The aim was a transverse strain of 0.29 % for Nb3WC2 (Cm), with a tolerance of 0.03 %, reached by varying the strain along [001] under uniaxial stress. All runs were done in UPET at the PET-OMat-S level. Runs were available for -1, -0.5, +0.5 and +1 %, and only for these.

The run at +0.5 % came first and yielded -0.13 %.

The value so far was too low. Because a crystal that is stretched in one direction usually shrinks across it, the next run used -0.5 %, which gave 0.14 %.

A linear estimate from the last two runs put the target at about -1.06 %. The run was made at -1 %, the closest setting available, and gave 0.28 %.

Since this met the target within the tolerance, the search was complete after three runs.